Which of 12 crystals of space group Pmn2_1 that contain silicon has a Young's modulus of 160 GPa, within 5 GPa? The Young's modulus is calculated for one candidate at a time, with PET-MAD-S 1.6 in UPET.

We start from earlier calculations. They give the following mean nearest-neighbour distance for the candidates.

```
candidate	mean nearest-neighbour distance (Å)
ZrHfSiGe	2.620
TaPtSi2	2.546
ZrIrSi2	2.549
YNbSi2	2.577
PtIrSi2	2.401
LaNbSi2	2.640
ZrHfSi2	2.572
HfIrSi2	2.549
LaTiSi2	2.637
ZrTaSi2	2.523
K3AuSi3Ge	2.757
ZrTiSi2	2.528
```

For crystals of space group Pmn2_1 that contain silicon, earlier results help. When the mean nearest-neighbour distance is larger, the Young's modulus is mostly lower. The choice follows this trend.

We start with ZrTiSi2. The result is 222 GPa. The value is above the target. Next is ZrHfSiGe, with a larger mean nearest-neighbour distance of 2.620 Å. It gives 190 GPa. That is too high. So a crystal with a larger mean nearest-neighbour distance comes next: LaNbSi2, whose mean nearest-neighbour distance is 2.640 Å. It gives 162 GPa. Close enough. This is the crystal with a result near 160 GPa, and no more candidates are needed.